We look for the biaxial strain in the (100) plane that gives CrMoSi2 (P2_1) an in-plane stress of 0.94 GPa, within 0.20 GPa. Each run is a CHGNet 0.3.0 calculation in the chgnet package. Runs were possible at a fixed set of settings only. These were -1.6, -0.8, +0.8 and +1.6 %.

At −0.8 %, the calculation gives −0.85 GPa.

The search tries +1.6 % next and gets 1.99 GPa. The reason for this choice is simple. The value was too low, and more stretching needs more tensile stress.

A straight line through the last two runs hits the target at about +0.71 %. The nearest available setting is +0.8 %. It gives 1.03 GPa.

The target is reached, and the search ends after three runs.